Screening of crystals of space group P-6m2 for a given elastic constant C12

Calculations with PBEsol in SIESTA were used to find which of 9 crystals of space group P-6m2 has an elastic constant C12 of 123.7 GPa, within 5.0 GPa. We calculated one candidate at a time.

The table below lists the mean nearest-neighbour distance of each candidate, taken from earlier calculations.

| candidate | mean nearest-neighbour distance (Å) |
|---|---|
| In2CO | 2.249 |
| RbBa2PCl2 | 3.202 |
| Mg2TeSe | 2.843 |
| HfNbN2 | 2.214 |
| AlGaIn2O6 | 1.970 |
| Ca3Te2Se | 3.071 |
| Ga2CO | 2.024 |
| Sr3Te2Se | 3.226 |
| Sc2AlGaO6 | 1.941 |

Earlier results for crystals of space group P-6m2 show that those with a larger mean nearest-neighbour distance mostly have a lower elastic constant C12. This trend guides the choice of candidates. Sr3Te2Se was calculated first and gave an elastic constant C12 of 29.9 GPa. The value was too low. The next candidate, In2CO, has a smaller mean nearest-neighbour distance of 2.249 Å, and it gave 122.3 GPa. It is therefore the crystal that was looked for. The search required two runs.